We seek the pressure at which the density of VC (rock salt) comes to 6.27 g/cm³, within 0.02 g/cm³. Each run is a calculation with PET-MAD-S 1.6 in UPET. Only the settings 0, 5, 10, 15 and 20 GPa can be computed.

A first calculation at 0 GPa gives 5.87 g/cm³. The value so far is too low. It is known that pressure raises the density. The next setting is therefore 10 GPa, on the side this points to. It gives 6.09 g/cm³. By a linear estimate, the target lies at about 18.2 GPa. The closest setting we can use is 20 GPa, which gives 6.28 g/cm³. This meets the target of 6.27 g/cm³ within the tolerance. The search stops after three runs.